We looked among 8 crystals that contain selenium for one whose volume per atom came to 20.070 Å³, within 0.300 Å³, calculating one candidate after another with PET-OMAD-S in UPET 0.3.1.

The table gives the mean atomic mass of each candidate, known in advance.

| candidate | structure | mean atomic mass (u) |
|---|---|---|
| Zn5Te4Se | R3m | 92 |
| ScAuSe2 | P3m1 | 100 |
| Al2CdSe4 | I-4 | 69 |
| MgBe3Se4 | P-43m | 46 |
| Ca2Ge2Te3Se3 | Cm | 85 |
| Zn5Te2SeS2 | I-4m2 | 73 |
| Zn2Cd2TeSe2S | P2 | 84 |
| Bi8Se3S | P3m1 | 162 |

The choice of candidates drew on a pattern seen earlier in crystals that contain selenium: where the mean atomic mass was higher, the volume per atom was mostly larger as well.

The first candidate was Zn2Cd2TeSe2S, with a volume per atom of 25.648 Å³. That was too high, so the next candidate had a lower mean atomic mass: MgBe3Se4, with 46 u. It gave 19.059 Å³. Too low, and the search moved to a higher mean atomic mass, choosing Al2CdSe4 (69 u), which gave 25.296 Å³. Here the trail went cold. The wanted crystal, going by the results and the rule that had shaped the search, needed a mean atomic mass between 46 u and 69 u. Every candidate still waiting to be tried fell outside those bounds. Of all the crystals computed, MgBe3Se4's value of 19.059 Å³ had been the closest.